A crystal with a maximum zone-centre phonon frequency without LO shift of 215 cm⁻¹ (tolerance 20 cm⁻¹) is sought among 10 crystals of space group P6_3/mmc. Each candidate is calculated in turn, using PET-OMat-S in UPET.

For reference, the volume per atom of each candidate, known from previous calculations, is tabulated here.

| candidate | volume per atom (Å³) |
|---|---|
| MgVN2 | 9.23 |
| RuMoN2 | 10.05 |
| Mg3Sn | 22.67 |
| ScInCu | 18.95 |
| GdCrGe3 | 18.50 |
| GdInPb | 28.46 |
| SrTiO3 | 12.67 |
| TaGe | 22.24 |
| Ti2GaFe3 | 13.23 |
| La2Ge | 28.40 |

For crystals of space group P6_3/mmc, a larger volume per atom has mostly been found together with a lower maximum zone-centre phonon frequency without LO shift in earlier results. The next candidate was selected on this basis.

The first candidate is MgVN2. Its maximum zone-centre phonon frequency without LO shift comes out as 737 cm⁻¹. Since the result is too high, Mg3Sn follows, its volume per atom being larger at 22.67 Å³. It gives 240 cm⁻¹. Above target, hence a candidate with a larger volume per atom: La2Ge (volume per atom 28.40 Å³) gives 149 cm⁻¹. Closest result so far: 240 cm⁻¹, for Mg3Sn. By the guiding rule and the computed values, the wanted volume per atom should fall between 22.67 Å³ and 28.40 Å³. No untried candidate is found there, so the search toward 215 cm⁻¹ is closed after three runs.